For MgPb2TeO6 (Fm-3m), the biaxial strain in the (001) plane that gives a minimum direct gap of 3.333 eV, within 0.009 eV, is sought with r2SCAN calculations in VASP 6.6.1. Runs can be made at -0.75, 0, +0.75 and +1.5 % and at no other settings.

Starting at 0 % gives 3.409 eV. That is too high, and one run does not show which way to go. A second run at −0.75 % gives 3.437 eV. The last two runs, joined by a straight line, point to about +2.04 %. +1.5 % is the closest available and gives 3.264 eV. On a straight line through the last two points, the target lies at about +0.60 %. A run at the nearest setting, +0.75 %, gives 3.330 eV. This is within tolerance of the target, 3.333 eV, and the search ends after four runs.